Solution: the strain along [010] under uniaxial stress needed for a given density of Ga2InN3 (Cm)

The task is to find the strain along [010] under uniaxial stress at which Ga2InN3 (Cm) has a density of 6.555 g/cm³, to within 0.005 g/cm³. The density is calculated with PBEsol in VASP. Only the settings -3, -2, -1 and 0 % are available for the runs, so the answer has to be one of these.

Starting at 0 %, we obtain 6.494 g/cm³. It is known that stretching a crystal usually lowers its density. Since the value so far is too low, this points the search toward −1 %, and that setting gives 6.525 g/cm³. A linear estimate based on the last two runs gives about −2.0 %. Running at the nearest setting, −2 %, yields 6.558 g/cm³. The search is therefore complete after three runs, with the result within the tolerance.

For reference, all runs from this solution are collected here in the order they were carried out.

| strain (%) | density (g/cm³) |
|---|---|
| 0 | 6.494 |
| −1 | 6.525 |
| −2 | 6.558 |